## Finding the pressure that gives ZrRu3C (Pm-3m) a set volume per atom

We calculate the volume per atom of ZrRu3C (Pm-3m) with PBE in SIESTA at several values of the pressure until it equals 13.723 Å³ within 0.020 Å³. The search is restricted to the settings 0, 2, 4 and 6 GPa.

The first run, at 0 GPa, gives 13.788 Å³. The current value is too high. As pressure lowers the volume per atom, 2 GPa is the setting to try next. It gives 13.681 Å³. The search ends without a match. The results for 0 GPa and 2 GPa enclose 13.723 Å³, yet both miss the tolerance, 2 GPa being closer with 13.681 Å³. A straight line gives about 1.2 GPa.